### Target minimum direct gap in crystals that contain sulfur

The search looks among 14 crystals that contain sulfur for one with a minimum direct gap of 2.0 eV ± 0.1 eV. Candidates are calculated one by one with mBJ in VASP 6.6.1. The structures had been relaxed with r2SCAN before these calculations. Known values of mean atomic mass for all candidates:

| candidate | structure | mean atomic mass (u) |
|---|---|---|
| MgAg2HgAs2S6 | P1 | 65.24 |
| Zn3CdSeS3 | R3m | 60.46 |
| GaAsS4 | I-4 | 45.48 |
| Ga2CdS4 | spinel | 54.30 |
| MgZn2SeS2 | I-4m2 | 49.69 |
| ZnS | wurtzite | 48.72 |
| Ag2SO4 | Fddd | 44.54 |
| Cd5Se4S | R3m | 91.00 |
| NaCdAgSiS4 | I-4 | 49.95 |
| Zn4Te2SeS | P3m1 | 78.47 |
| Zn2Cd2TeSeS2 | Amm2 | 78.28 |
| TlAgS | Pnma | 114.77 |
| LuVS4 | I4_1/amd | 59.03 |
| AgSbS2 | R-3m | 73.44 |

The search draws on a trend seen earlier for crystals that contain sulfur: a higher mean atomic mass mostly comes with a smaller minimum direct gap.

We start with TlAgS: 1.0 eV. Since the value is below the target, the next candidate has a lower mean atomic mass: Cd5Se4S at 91.00 u, giving 1.9 eV. This is the crystal the search was looking for.